We look among 13 crystals of space group Pmmm for a maximum zone-centre phonon frequency without LO shift of 567.6 cm⁻¹ within 30.0 cm⁻¹, calculating one candidate after another with PBE in VASP. From earlier calculations, the candidates have the following mean nearest-neighbour distances.

| candidate | mean nearest-neighbour distance (Å) |
|---|---|
| Si2GeSnO8 | 1.858 |
| Ta2ZnPb | 2.835 |
| Co2NiPd | 2.451 |
| Ta2ZnSi | 2.799 |
| HfGeO4 | 1.983 |
| Ti2SiGe | 2.634 |
| TiVC2 | 2.093 |
| HfSiGe2O8 | 1.883 |
| Ta2ZnSn | 2.832 |
| CsSnI2Cl | 3.235 |
| Sc3InN4 | 2.261 |
| Ta2ZnGe | 2.852 |
| NaLi3H4 | 2.053 |

In earlier results for crystals of space group Pmmm, mean nearest-neighbour distances and maximum zone-centre phonon frequencies without LO shift mostly move in opposite directions, a larger mean nearest-neighbour distance going with a lower maximum zone-centre phonon frequency without LO shift. This guides the choice.

1. Start with TiVC2: 661.0 cm⁻¹.
2. Above the target, so a larger mean nearest-neighbour distance is needed: Sc3InN4, at 2.261 Å, gives 578.4 cm⁻¹.

This crystal is therefore the answer, found after two runs.